You wanted to know which of the 12 crystals that contain oxygen has a density of 5.9 g/cm³, within 0.2 g/cm³. Since the density has to be calculated for one candidate at a time, I ran them one after another with SevenNet-0 in SevenNet. The mean atomic mass, which did not need calculating, is given for each candidate in the table below.

```json
[
  {"candidate": "Au2O3F", "structure": "R-3m", "mean atomic mass (u)": 76.82},
  {"candidate": "KLaSn2O6", "structure": "I-42m", "mean atomic mass (u)": 51.14},
  {"candidate": "LuTaO4", "structure": "P2_1/c", "mean atomic mass (u)": 69.99},
  {"candidate": "SiGeSn2O8", "structure": "Cmmm", "mean atomic mass (u)": 38.84},
  {"candidate": "HfO2", "structure": "fluorite", "mean atomic mass (u)": 70.16},
  {"candidate": "La2ScAlO6", "structure": "P4/mmm", "mean atomic mass (u)": 44.58},
  {"candidate": "HfTaO4", "structure": "P2_1/c", "mean atomic mass (u)": 70.57},
  {"candidate": "KHf2BiO6", "structure": "P4/mmm", "mean atomic mass (u)": 70.11},
  {"candidate": "TaBiO4", "structure": "Pmn2_1", "mean atomic mass (u)": 75.65},
  {"candidate": "ZrHfSi2O8", "structure": "C222", "mean atomic mass (u)": 37.82},
  {"candidate": "YAlO3", "structure": "I4/mcm", "mean atomic mass (u)": 32.78},
  {"candidate": "Na2TiWO6", "structure": "P4/mmm", "mean atomic mass (u)": 37.37}
]
```

Earlier results for crystals that contain oxygen show that those with a higher mean atomic mass mostly have a higher density, and I used this to guide the choice.

My first choice was YAlO3, and its density turned out to be 5.3 g/cm³. Since the result was below the target, I moved to ZrHfSi2O8, with a higher mean atomic mass of 37.82 u, and got 5.3 g/cm³. This was too low, which called for a higher mean atomic mass. I chose SiGeSn2O8 at 38.84 u, and the result was 6.0 g/cm³. That makes this crystal the one being looked for, and the search stops here.